To find the share of Sc replaced by Lu at which the maximum zone-centre vibration frequency of ScS (rock salt) comes to 311.3 cm⁻¹ (within 2.0 cm⁻¹), I ran PBE calculations in the unnamed code. As for the grid, it covers 0, 25, 50, 75 and 100 % and nothing in between, since no other settings could be run.

The first run, at 100 %, gives 287.8 cm⁻¹. With the first run at the end of the range already too low, the search could only move one way. Running 50 % gave 307.5 cm⁻¹. Continuing in the same direction to 25 % gives 317.6 cm⁻¹. The search ends without a match. Results for 25 % and 50 % bracket 311.3 cm⁻¹, yet both miss the tolerance. Of the two, 50 % is closer (307.5 cm⁻¹). A linear estimate puts the target at about 41 %.